Which of 11 elemental crystals has an elastic constant C44 of 146 GPa, within 5 GPa? The elastic constant C44 is calculated for one candidate at a time, with PBE in Quantum ESPRESSO. Below, the volume per atom of each candidate is given as found in earlier calculations.

```
candidate	structure	volume per atom (Å³)
Ca	I4/mmm	42.066
Co	Fd-3m	11.456
Al	hcp	16.653
Sn	Pm-3m	29.384
Mn	bcc	10.959
W	bcc	16.139
Si	diamond	20.433
Ge	Pm-3m	19.892
Pm	fcc	34.129
Re	fcc	14.995
Ag	fcc	17.846
```

Within elemental crystals, those with a larger volume per atom have mostly shown a lower elastic constant C44 in earlier results, and this guides the search.

The first candidate is Sn, and its elastic constant C44 comes out as 2 GPa.

The result lies below the target. The next candidate therefore has a smaller volume per atom: Mn, at 10.959 Å³, which gives 142 GPa.

This crystal is the one that was looked for, and the search ends here.